**Density across crystals that contain tantalum: a search for a target value**

Among 9 crystals that contain tantalum, we look for a density of 5.0 g/cm³ within 0.3 g/cm³, computing each candidate with PBEsol in the unnamed plane-wave code.

We start from the mean atomic mass, which is known for all candidates:

```
candidate  structure  mean atomic mass (u)
TaNbRu2       P4/mmm                   119
Ta3In5         Im-3m                   140
Ca2TaAlO6      Fm-3m                    38
TaNbN2          Imm2                    75
Ta3NbCr8        P3m1                    88
TaNb3Se8        Cmmm                    91
Ca2LaTaO6       Pmm2                    50
CaMg14Ta       P-6m2                    35
TaV2MoC4        C2/m                    53
```

Among crystals that contain tantalum, a higher mean atomic mass mostly goes with a higher density, according to earlier results. We use this to pick the next candidate.

Candidate one is TaNbN2, which yields 11.8 g/cm³. This is too high, so we take a crystal with a lower mean atomic mass next: CaMg14Ta, whose mean atomic mass is 35 u. It gives 2.6 g/cm³. A linear estimate from the last two results places the target near a mean atomic mass of 45 u. We take Ca2LaTaO6, the closest remaining candidate at 50 u, and obtain 4.9 g/cm³. The value meets the target of 5.0 g/cm³ within the tolerance, so this crystal is the one we want.